Which of 12 crystals of four elements has a formation energy of -1.06 eV/atom, within 0.10 eV/atom? The formation energy is calculated with PBEsol in GPAW, one candidate at a time.

The table below lists each candidate with its mean atomic mass, which is known in advance.

| candidate | structure | mean atomic mass (u) |
|---|---|---|
| Ga2In4Sb3As3 | Amm2 | 99.1 |
| Zn2AlAgS4 | I-42m | 49.2 |
| Rb2CdICl3 | Immm | 73.8 |
| SnPbSeS | R3m | 109.2 |
| Na2NbBiO6 | R3 | 44.4 |
| Ga3In2Sb3As2 | Cm | 95.4 |
| CaHfAl2O6 | Imm2 | 36.9 |
| MgCd3Cu2O6 | P3m1 | 48.7 |
| Ga2InSb2As | Imm2 | 95.5 |
| MnPb2TeSe2 | P3m1 | 125.8 |
| K2SeOF4 | Cmcm | 31.1 |
| LaY2Al3O9 | Cm | 36.1 |

For crystals of four elements, previous results suggest a simple guide: where the mean atomic mass is higher, the formation energy is mostly higher as well. The candidates are picked with this in mind. For Zn2AlAgS4, the first candidate, the calculated formation energy is -0.79 eV/atom. That is too high, so the next candidate has a lower mean atomic mass: Na2NbBiO6, with 44.4 u. It gives -1.86 eV/atom. That is too low, so the next candidate has a higher mean atomic mass: MgCd3Cu2O6, with 48.7 u. It gives -1.06 eV/atom. With this result the search is complete, and this is the crystal that was looked for.